### Crystals that contain sodium screened for a prescribed effective hole mass

The aim is to identify which of 9 crystals that contain sodium has an effective hole mass of 2.7 mₑ within 0.1 mₑ. Candidates are calculated one after another with PW91 in SIESTA. Values of minimum direct gap from earlier calculations are given for each candidate in the following table.

```json
[
  {"candidate": "NaI (CsCl type)", "minimum direct gap (eV)": 2.8},
  {"candidate": "NaBr (CsCl type)", "minimum direct gap (eV)": 3.6},
  {"candidate": "NaF (CsCl type)", "minimum direct gap (eV)": 6.1},
  {"candidate": "NaCl (CsCl type)", "minimum direct gap (eV)": 4.6},
  {"candidate": "Na5I2Cl3 (C2/m)", "minimum direct gap (eV)": 3.6},
  {"candidate": "NaLiS (half-Heusler)", "minimum direct gap (eV)": 3.1},
  {"candidate": "Na2Se (antifluorite)", "minimum direct gap (eV)": 2.1},
  {"candidate": "NaI (rock salt)", "minimum direct gap (eV)": 3.8},
  {"candidate": "Na3BrCl2 (P-6m2)", "minimum direct gap (eV)": 4.0}
]
```

The choice of candidates is guided by earlier results for crystals that contain sodium, in which a larger minimum direct gap mostly goes with a larger effective hole mass.

For NaI (rock salt), the first candidate, the calculated effective hole mass is 0.8 mₑ. A larger minimum direct gap is sought in the next candidate because the last result lies below the target. This leads to NaF, with 6.1 eV, which gives 2.7 mₑ. This is within the tolerance around the target of 2.7 mₑ, so this crystal is the one sought. The search is ended after two runs.